Sought: the share of Ti replaced by Zr at which the lattice parameter a of BaTiO3 (cubic perovskite) reaches 4.05 Å, within 0.01 Å. This is answered by calculations with rigid-ion Morse in LAMMPS. Calculations are possible at 0, 25, 50, 75 and 100 % and at no other setting.

First, 75 % is tried, giving 4.15 Å.

This is too high. With one run, the direction is not yet known, so a second run is made at 100 %, giving 4.20 Å.

A straight line through the last two runs reaches the target at about 25 %. The nearest available setting, 25 %, gives 4.05 Å.

The target of 4.05 Å is met within the tolerance. The search is complete after three runs.